The task here is to find the pressure that brings the band gap of CsScTl2F6 (I4/m) to 4.29 eV, with a tolerance of 0.01 eV. The answer comes from calculations with LAK using VASP. Before these calculations, the structures had been relaxed with another method, r2SCAN. Calculations are available only at the following settings: 0, 2, 4 and 8 GPa.

At 0 GPa, the first calculation gives 4.44 eV.
Since the first run already sat at one end of the range of settings and its value was too high, the remaining candidates all lie on one side of it. Of these, 4 GPa comes next, and it gives 4.29 eV.
The result lies within the tolerance, so no further runs are needed.